The target is a density of states near the Fermi level of 1.51 states/eV per atom for FeCoNi (Imm2), with a tolerance of 0.02 states/eV per atom. The thickness of a film with (010) faces is varied between runs, each calculated with PBEsol in Quantum ESPRESSO. At settings other than 3.5, 5.3, 7 and 8.8 Å, no runs could be done.

The first run, at 7 Å, gives 1.16 states/eV per atom. As the value is too low and its dependence on the setting is not yet known, a second calculation is performed at 3.5 Å. It yields 1.50 states/eV per atom. Since this value satisfies the tolerance, the search terminates after two runs.